We search 9 crystals that contain caesium for a minimum direct gap of 4.35 eV. The tolerance is 0.10 eV. Candidates are calculated one after the other with PBE in VASP. For each candidate, the formation energy is known from earlier calculations. The values are as follows.

| candidate | structure | formation energy (eV/atom) |
|---|---|---|
| Cs2YAuCl6 | Fm-3m | -1.75 |
| Cs2BrCl | P4mm | -1.89 |
| Cs2GePbCl6 | P4/mmm | -1.44 |
| CsAg3O2 | P-3m1 | -0.45 |
| CsAu3SbCl | P3m1 | -0.36 |
| Cs2BaSi4 | Ima2 | -0.11 |
| CsRbSn2Cl6 | P4/mmm | -1.45 |
| CsRbCl2 | R-3m | -1.98 |
| CsLuTeSe | Pmm2 | -1.26 |

This trend holds for crystals that contain caesium in earlier results: a higher formation energy mostly means a smaller minimum direct gap. It guides the next choice. We start with Cs2BaSi4. It gives 1.26 eV. Below the target, the search moves to a lower formation energy and takes Cs2GePbCl6 (-1.44 eV/atom). This gives 1.40 eV. Since this is too low, a crystal with a lower formation energy is taken next: CsRbCl2, with a formation energy of -1.98 eV/atom, which gives 4.81 eV. Linear estimate: a formation energy of about -1.91 eV/atom. Nearest remaining candidate: Cs2BrCl, at -1.89 eV/atom. Result: 4.42 eV. This crystal is the one sought, and the search stops.